Search over 12 crystals of space group I-4m2 for a minimum direct gap of 1.294 eV, within 0.090 eV. One rSCAN calculation per candidate, run in VASP. Known mean nearest-neighbour distances of the candidates, from earlier calculations:

\begin{tabular}{lr}
\hline
candidate & mean nearest-neighbour distance (Å) \\
\hline
AlGa2N3 & 1.918 \\
AlIn2Sb3 & 2.763 \\
Al5As2P3 & 2.398 \\
Ga5Sb4As & 2.609 \\
HfTiO4 & 1.981 \\
Sc2GaInN4 & 2.168 \\
BeCd2Te2S & 2.529 \\
Al3Sb2As & 2.584 \\
Sc2InBN4 & 1.860 \\
AlGa2Sb3 & 2.663 \\
Cd4HgSe5 & 2.659 \\
Ga5AsP4 & 2.373 \\
\hline
\end{tabular}

For crystals of space group I-4m2, earlier results link mean nearest-neighbour distance and minimum direct gap: where the mean nearest-neighbour distance is larger, the minimum direct gap is mostly smaller. This sets the order of the search.

1. The search starts at Al5As2P3, which gives a minimum direct gap of 1.878 eV.
2. Too high. Ga5Sb4As, whose mean nearest-neighbour distance is 2.609 Å, is larger in mean nearest-neighbour distance and gives 0.266 eV.
3. From the last two results on a straight line, the target lies at about 2.474 Å in mean nearest-neighbour distance. The run on BeCd2Te2S (2.529 Å) gives 1.341 eV.

This crystal matches the target within the tolerance, which ends the search after three runs.